Searching crystals that contain germanium for a target minimum direct gap

Which of 12 crystals that contain germanium has a minimum direct gap of 2.527 eV, within 0.200 eV? The minimum direct gap is calculated for one candidate at a time. The calculations use PBE0@PBE in GPAW. A separate method was used for the structures. They were relaxed with PBEsol first.

No calculation is needed for the mean atomic mass. It is known for every candidate, as listed.

<table>
<tr><th>candidate</th><th>structure</th><th>mean atomic mass (u)</th></tr>
<tr><td>Si2Ge3Sn</td><td>Imm2</td><td>65.46</td></tr>
<tr><td>MgGeAs2</td><td>Pna2_1</td><td>61.69</td></tr>
<tr><td>SiGe3C4</td><td>P-43m</td><td>36.75</td></tr>
<tr><td>Si3Ge3N8</td><td>C2</td><td>29.59</td></tr>
<tr><td>Y2MgGeO6</td><td>P4/mmm</td><td>37.07</td></tr>
<tr><td>Cd4SiGeO8</td><td>P3m1</td><td>48.45</td></tr>
<tr><td>MgZnGe2O4</td><td>P3m1</td><td>37.37</td></tr>
<tr><td>Li4GeO4</td><td>P-1</td><td>18.27</td></tr>
<tr><td>MgGeN2</td><td>P3m1</td><td>31.24</td></tr>
<tr><td>SiGe</td><td>R-3m</td><td>50.36</td></tr>
<tr><td>Si7Ge</td><td>Pm</td><td>33.65</td></tr>
<tr><td>Si3GeSn2</td><td>I-4m2</td><td>65.72</td></tr>
</table>

Earlier results for crystals that contain germanium show a trend. Those with a higher mean atomic mass mostly have a smaller minimum direct gap. This guides the choice.

The first candidate is SiGe. Its minimum direct gap comes out at 2.111 eV.

Too low. The next candidate needs a lower mean atomic mass. That is MgZnGe2O4, at 37.37 u. Its result is 2.423 eV.

This crystal meets the target of 2.527 eV. The search is complete.